The question is which of 13 crystals of four elements has a basal-plane product of resistivity and mean free path of 14.2 ×10⁻¹⁶ Ω m², within 0.4 ×10⁻¹⁶ Ω m². The basal-plane product of resistivity and mean free path is calculated for one candidate at a time with r2SCAN in the unnamed plane-wave code.

For each candidate, the volume per atom is known from previous calculations and is shown below.

| candidate | volume per atom (Å³) |
|---|---|
| TiRuCN (P3m1) | 10.10 |
| TiTaAlRh (P4mm) | 15.77 |
| Zr2Mo2CN (I-4m2) | 14.41 |
| HfNb2CN2 (P-3m1) | 11.28 |
| SrCuPdGe2 (I-4m2) | 19.21 |
| Zr2NbCN2 (I4mm) | 11.91 |
| SrCuAgGe2 (I-4m2) | 20.02 |
| HfTiAsC (P3m1) | 14.73 |
| Zr2Ta2CN (P3m1) | 14.99 |
| TiNbVN3 (I4mm) | 9.74 |
| TaWSi2Ge2 (P4mm) | 14.73 |
| ZrTiCN (R3m) | 11.21 |
| In2Ag2SnSb (P-4m2) | 25.12 |

Since earlier results for crystals of four elements show that a larger volume per atom mostly comes with a larger basal-plane product of resistivity and mean free path, that relation is used to decide which candidate to try.

Starting with TiNbVN3, the calculation gives 4.6 ×10⁻¹⁶ Ω m². Being too low, this calls for a candidate with a volume per atom that is larger. SrCuAgGe2, at 20.02 Å³, gives 16.8 ×10⁻¹⁶ Ω m². Drawing a straight line through the two most recent results suggests a volume per atom near 17.83 Å³, so the next candidate is SrCuPdGe2, with 19.21 Å³, which yields 12.7 ×10⁻¹⁶ Ω m². Unfortunately this one ends without a hit. Every result so far, read together with the rule that steered the search, points to a volume per atom between 19.21 Å³ and 20.02 Å³, and none of the candidates we haven't tried yet lies in that range. For the record, SrCuPdGe2 came closest to 14.2 ×10⁻¹⁶ Ω m² with 12.7 ×10⁻¹⁶ Ω m².